## How the share of Pt replaced by Mg controls the lattice parameter a of PtSe2 (CdI2 type)

Here the task is to find which share of Pt replaced by Mg gives PtSe2 (CdI2 type) a lattice parameter a of 3.7306 Å, within 0.0010 Å, and r2SCAN+D3(BJ) calculations in the unnamed plane-wave code do the work. Keep in mind, though, that runs are possible at 0, 5.56, 11.11 and 16.67 % and nowhere in between.

We start at 5.56 %, which gives 3.7410 Å. That's above the target. Since one run can't tell us the direction, we add a run at 16.67 %, which gives 3.7560 Å. Since the value moved away from the target, we go to the other side, at 0 %, and the result is 3.7302 Å. So we have hit the target of 3.7306 Å within the tolerance, and it took three runs in total.